Candidates for a target longitudinal speed of sound among crystals that contain arsenic

This memo records a search among 8 crystals that contain arsenic for a longitudinal speed of sound of 5.580 km/s within 0.070 km/s, calculating one candidate at a time with PET-OMAD-S in UPET 0.3.1. Known mean atomic mass for all candidates:

```
candidate             mean atomic mass (u)
InAs (rock salt)                        95
BaFe2As2 (I4/mmm)                       80
BaRu2As2 (I4/mmm)                       98
Ga2In4As3N3 (Cm)                        72
Zn2SnPbSb2As2 (Ama2)                   106
Al4Sb3As (P-43m)                        69
B3Sb2As (P3m1)                          58
Cd2Sn2AsP3 (Pc)                         79
```

Guide for crystals that contain arsenic: a higher mean atomic mass mostly means a lower longitudinal speed of sound, according to earlier results. The first candidate is InAs, with a longitudinal speed of sound of 3.858 km/s. The result is below the target, so the next candidate has a lower mean atomic mass: Al4Sb3As, at 69 u. It gives 4.790 km/s. The last value is too low. Moving to a lower mean atomic mass, the next candidate is B3Sb2As, with 58 u. It gives 6.084 km/s. After three runs, the search ends with no crystal found. On the evidence and the guiding rule, the required mean atomic mass lies between 58 u and 69 u, and no remaining candidate has a mean atomic mass in that range. The nearest value obtained was that of B3Sb2As, 6.084 km/s.